### Which pressure gives ZrHfCl8 (P2) the wanted lattice parameter c

This search finds the pressure that gives ZrHfCl8 (P2) a lattice parameter c of 5.94 Å, within 0.03 Å. Each run is a PBE+D3(BJ) calculation in VASP. No setting other than 0, 2, 4 and 8 GPa can be run.

The first run, at 0 GPa, gives 6.32 Å. It is known that pressure usually shortens the lattice parameters. The value so far is too high, so the search continues with 2 GPa, which yields 6.08 Å. By a linear estimate the target lies at about 3.2 GPa. The run at 4 GPa, the nearest setting, gives 5.94 Å. This matches the target within the tolerance. The search ends here, after three runs.